We want to find the biaxial strain in the (100) plane at which BaSrZr2O6 (Amm2) attains a mean nearest-neighbour distance of 2.221 Å, to within 0.001 Å. This is done with a series of calculations using PBE in VASP. Runs can be made at 0, +0.8, +1.6 and +2.4 %, but not at values in between or beyond these.

A first calculation at 0 % returns 2.238 Å.

An extreme setting was used for the first run, and the value it produced is too high. This leaves settings on one side only, and the natural next step is +0.8 %. That run gives 2.230 Å.

A straight line through the last two runs reaches the target at about +1.70 %. The nearest available setting is +1.6 %, and there the result is 2.221 Å.

This meets the target of 2.221 Å within the tolerance, and so the search is finished.